**Finding the pressure that gives Sr2ZrNbO6 (P4/mmm) its target volume per atom**

The question for Sr2ZrNbO6 (P4/mmm) is at which pressure its volume per atom reaches 12.880 Å³, within 0.050 Å³. We answer it with LDA calculations in SIESTA. Keep in mind that the calculations can only be done at 0, 2, 4 and 8 GPa.

Starting point: 0 GPa, which gives 13.252 Å³. So far the result is too high. We know that pressure lowers the volume per atom, so that points to 2 GPa as the next setting. It gives 13.113 Å³. A straight line through the last two runs reaches the target at about 5.4 GPa. The nearest available setting is 4 GPa, which gives 12.982 Å³. That moved toward the target but fell short, so we push on to 8 GPa and get 12.744 Å³. Neither 4 GPa nor 8 GPa gets within the tolerance, although the target of 12.880 Å³ lies between their results. The closer of the two is 4 GPa (12.982 Å³). Drawing a straight line between them, the target would be reached at roughly 5.7 GPa.

The table below lists every run from this memo in the order it was carried out.

```
pressure (GPa)  volume per atom (Å³)
0                             13.252
2                             13.113
4                             12.982
8                             12.744
```